**Pb4Te2SeS (P2/m) and shear strain between [100] and [010]: a step-by-step search for a wanted minimum direct gap**

Suppose we want the minimum direct gap of Pb4Te2SeS (P2/m) to be 0.50 eV, within 0.02 eV. At which shear strain between [100] and [010] does this happen? We find out through calculations with PBE, run in VASP 6.6.1. Only 0, +1.8, +3.6 and +5.4 % are available as settings for the runs, and any answer must be chosen from among them.

Our first calculation, at 0 %, yields 0.62 eV.

Since the first run sat at the edge of the available settings and its value was too high, all remaining candidates lie on one side. Of these, +1.8 % comes next, and it gives 0.55 eV.

Using a straight line through the last two points, we estimate that the target lies at about +3.1 %. The run at +3.6 %, the nearest available setting, yields 0.46 eV.

Since +1.8 % and +3.6 % are neighbours and the target 0.50 eV lies between their results, there is nothing left to try, and neither result is close enough. The best we can offer is +3.6 %, with 0.46 eV. A straight line through the two results reaches the target at roughly +2.8 %.